Which share of Cu replaced by Ag gives CuRu (R-3m) a lattice parameter a of 2.649 Å, to within 0.005 Å? Runs with PBE in CP2K 2026.2 settle the question. For this task, you pick your runs from 0, 25, 50, 75 and 100 % and from nothing else.

You start at 100 % and obtain 2.750 Å. The first value is too high, and the setting behind it already lies at the edge of the range. The remaining candidates all lie on one side, and 50 % comes next. It yields 2.689 Å. From a linear estimate, the target lies at about 17 %. You run the nearest setting, 25 %, which gives 2.672 Å. The value moved toward the target but did not reach it. You continue to 0 % and get 2.652 Å. The value is within the tolerance, and the search ends after four runs.